Target: a density of 8.22 g/cm³, within 0.30 g/cm³. Candidates: 10 crystals of space group P4/mmm. Method: PBE in Quantum ESPRESSO, one candidate per run.

The table below gives the mean atomic mass for each candidate.

```
candidate  mean atomic mass (u)
HfGeN2                    69.78
NbAlPb2O6                 63.03
TaAlC2                    57.99
MnCrS2                    42.76
Mn4Zn3Au                  76.61
ZnNi                      62.04
SiH2S                     15.54
TiAlBi2O6                 58.88
MnCd3O4                   57.02
Li5CuSO2                  18.03
```

Earlier results show that densities of crystals of space group P4/mmm mostly rise with their mean atomic masses. The choice of candidates follows this.

1. The first candidate is MnCrS2. Its density comes out as 4.35 g/cm³.
2. Too low. Moving to a higher mean atomic mass, the next run is Mn4Zn3Au (mean atomic mass 76.61 u), with a result of 8.76 g/cm³.
3. From a straight line through the two most recent results, the target lies at a mean atomic mass of about 72.47 u. The next run is therefore HfGeN2 (mean atomic mass 69.78 u), giving 9.67 g/cm³.
4. For HfGeN2, the value shifted in the wrong direction. The mean atomic mass therefore does not determine the result alone, and further candidates are needed. Since the value is above the target, TiAlBi2O6 is chosen next for its lower mean atomic mass of 58.88 u. It yields 8.29 g/cm³.

With this result the target of 8.22 g/cm³ is met. This is the crystal sought.